I search 10 crystals that contain rhodium for an elastic constant C11 of 296 GPa, within 8 GPa. Each candidate gets its own PET-MAD-S 1.6 calculation in UPET. Earlier calculations give the formation energy for each candidate, listed below.

```
candidate,formation energy (eV/atom)
Al2CuRh (P3m1),-0.230
Rh2IrSn (I4/mmm),-0.156
BaRh2AsP (I4mm),-1.037
Li2Ga4PtRh (R-3m),-0.628
Zr2Rh2BiSb (R3m),-0.988
Li2AlRh (F-43m),-0.490
Cu2PtRh (P4mm),-0.032
Rb2LiRhBr6 (P-3m1),-1.524
InRh (CsCl type),-0.524
Rh9Mo (P-6m2),-0.019
```

The choice follows a trend from earlier results for crystals that contain rhodium: a higher formation energy mostly comes with a higher elastic constant C11.

I start with Li2Ga4PtRh, which gives 175 GPa. That is too low, so I take a crystal with a higher formation energy next: Cu2PtRh, whose formation energy is −0.032 eV/atom. It gives 317 GPa. Going by a straight line through the last two results, the target lies near a formation energy of −0.120 eV/atom. The closest remaining candidate is Rh2IrSn, at −0.156 eV/atom, which gives 297 GPa. Rh2IrSn comes out at 297 GPa, close enough to 296 GPa, after three runs.